Volume per atom of GaBSbN (P3m1) as a function of pressure

The volume per atom of GaBSbN (P3m1) was to be brought to 15.098 Å³, within 0.040 Å³, by choice of the pressure. The runs used r2SCAN+rVV10 in VASP. Runs were possible only at the following settings: 0, 1.5, 3 and 4.5 GPa.

A first run at 0 GPa gave 15.386 Å³.

With the value so far too high, the search moved to the side indicated by the physics, because pressure lowers the volume per atom. The run at 3 GPa gave 14.837 Å³.

From the last two runs, a linear estimate pointed to about 1.6 GPa. At 1.5 GPa, the nearest setting available, the result was 15.086 Å³.

This was close enough to 15.098 Å³, and the search was closed after three runs.